# Finding a target effective electron mass in crystals that contain cadmium

Goal: among 11 crystals that contain cadmium, find one whose effective electron mass is 0.064 mₑ within 0.010 mₑ. Calculations use revPBE+D3 in SIESTA, one crystal at a time. Earlier calculations give the band gap of each candidate. They are listed below.

```
candidate          band gap (eV)
MgCd2Te2Se (P3m1)            0.7
Mg6ZnCdO8 (Cmmm)             1.9
ZnBe2CdTe3Se (Cm)            1.9
ZnBe2CdSe4 (Cm)              2.2
CsRbCd2F6 (Fm-3m)            3.4
Cd3HgTe3S (Imm2)             0.5
Mg2CdHgI8 (Pm)               2.1
Mg3Cd4HgSe8 (Pm)             1.2
Zn2CdTe3 (C222_1)            1.2
ZnBe2CdTe4 (Cm)              2.1
Cd3HgTe3S (Ima2)             0.5
```

In crystals that contain cadmium, a larger effective electron mass mostly goes with a larger band gap, according to earlier results. This guides the search.

For Mg2CdHgI8, the first candidate, the effective electron mass is 0.408 mₑ. The value is above the target. We move to a smaller band gap and try Cd3HgTe3S (Imm2) (0.5 eV), which gives 0.067 mₑ. The result meets the target of 0.064 mₑ, so this is our crystal.